### The change in volume per atom of Si7Ge (Amm2) as a function of pressure

Using PBEsol in GPAW, we look for the pressure at which Si7Ge (Amm2) reaches a change in volume per atom of −2.91 %, allowing a deviation of 0.20 %. It is worth keeping in mind that the runs are limited to a fixed set of settings, namely 1.5, 3, 4.5 and 6 GPa.

Our first run is at 1.5 GPa. It gives −1.58 %. Since the first run, made at the end of the range, gave a value that was too high, every setting that could lower it lies on the same side. We take 4.5 GPa next and find −4.39 %. From a straight line through the two latest points, the target should lie near 2.9 GPa. The closest setting available, 3 GPa, yields −3.04 %. This is within the tolerance of the target, so the search ends here.